We have been determining, by calculation with r2SCAN+rVV10 in VASP, which pressure gives TaS2 (R3m) a lattice parameter a of 3.3210 Å to within 0.0010 Å. Our runs are restricted to 0, 0.5, 1 and 2 GPa, which means any answer must come from among these points.

The search opened with a run at 1 GPa, which gave 3.3163 Å. The value obtained so far was too low, and since pressure usually shortens the lattice parameters, the search moved to 0.5 GPa, which gave 3.3211 Å. That is close enough to the target of 3.3210 Å, and no further runs were needed. The runs suggest, by interpolation, that the precise value of 3.3210 Å would be obtained at around 0.510 GPa.